Here we're looking for the strain along [100] under uniaxial stress that gives HfNb5N6 (C2/m) a volume per atom of 10.995 Å³, within 0.006 Å³. The calculations are done with PBE in the unnamed code. We can only run it at -1.5, -0.75, 0, +0.75 and +1.5 %, so those are the settings to pick from.

We start at +1.5 % and get 11.057 Å³. We know that stretching a crystal usually gives it more volume. With the current value too high, the sensible next step is +0.75 %, and that gives 11.032 Å³. Good direction, so we keep going to -0.75 %, which gives 10.978 Å³. A straight line through the last two runs hits the target at about -0.28 %. The nearest setting we can use is 0 %, which gives 11.006 Å³. We end up between -0.75 % and 0 %, two adjacent settings whose results straddle 10.995 Å³. Neither is close enough. If we pick the nearer, that's 0 % at 11.006 Å³, and a straight line between the two results crosses the target at around -0.29 %.